Among 11 crystals of the NiAs type that contain tin, we look for a density of states near the Fermi level of 0.311 states/eV per atom, allowing a tolerance of 0.010 states/eV per atom. The density of states near the Fermi level is computed with PBEsol in VASP, one candidate at a time.

Values of the volume per atom are already available for all candidates from earlier calculations and are summarized in the following table.

| candidate | volume per atom (Å³) |
|---|---|
| AuSn | 22.5 |
| IrSn | 19.2 |
| RhSn | 18.8 |
| AgSn | 22.5 |
| SiSn | 21.9 |
| SnTe | 31.5 |
| SnSe | 26.7 |
| PtSn | 20.0 |
| SnC | 13.9 |
| CoSn | 16.4 |
| PdSn | 19.8 |

Among crystals of the NiAs type that contain tin, a larger volume per atom has mostly gone together with a lower density of states near the Fermi level in earlier results, and the choice of candidates is guided by this. Starting with CoSn, we obtain a density of states near the Fermi level of 0.960 states/eV per atom. This is too high, so a crystal with a larger volume per atom comes next: SnTe, whose volume per atom is 31.5 Å³. It gives 0.199 states/eV per atom. The value falls short of the target, so we turn to a smaller volume per atom and calculate SnSe (26.7 Å³), which yields 0.213 states/eV per atom. With the result below the target, we continue with AuSn, whose volume per atom is smaller at 22.5 Å³. It gives 0.317 states/eV per atom. This crystal matches the target of 0.311 states/eV per atom within the tolerance and is the one that was looked for.